## NbBi (I4_1md): setting the in-plane stress by changing the biaxial strain in the (001) plane

For NbBi (I4_1md), the biaxial strain in the (001) plane is changed until the in-plane stress is -1.4 GPa, within 0.3 GPa. All runs are done with PW91 in GPAW. Only the values -1.6, -0.8, +0.8 and +1.6 % can be sampled in the calculations.

The search begins at +0.8 %, which gives 1.5 GPa. The last value was too high. It is known that more stretching needs more tensile stress. This points to -1.6 % as the next setting. The run gave -2.1 GPa. The last two runs, joined by a straight line, point to about -1.13 %. At -0.8 %, the nearest available setting, the result is -1.4 GPa. The value is within the tolerance. No further runs are needed. The search took three runs.